## Finding the strain along [110] under uniaxial stress that gives Ti2AlGa (P4/mmm) the wanted density

At which strain along [110] under uniaxial stress does the density of Ti2AlGa (P4/mmm) reach 4.96 g/cm³, within 0.01 g/cm³? I answer this question with PBE calculations in GPAW. I can only run the calculation at the following settings: 0, +1.5, +3 and +4.5 %.

A run at 0 % comes first, and it yields 4.99 g/cm³. My result is too high at this point. Since stretching a crystal usually lowers its density, the next setting should be +1.5 %. It gives 4.96 g/cm³. That meets the tolerance, and the search is complete.